At which biaxial strain in the (010) plane does the in-plane stress of Ti3VSi2Ge2 (Pm) reach −3.26 GPa, within 0.60 GPa? This is answered here by calculations with PBEsol in VASP. Calculations are available only at the following settings: -2.4, -1.2, +1.2 and +2.4 %.

A first calculation at +2.4 % yields 5.48 GPa. Because more stretching needs more tensile stress, a result that is too high tells us which side to search on. The next run uses +1.2 % and gives 2.88 GPa. A linear estimate from the last two results puts the target near −1.6 %. We run the closest available setting, −1.2 %, and obtain −3.21 GPa. This is close enough to −3.26 GPa to stop, after three runs in total.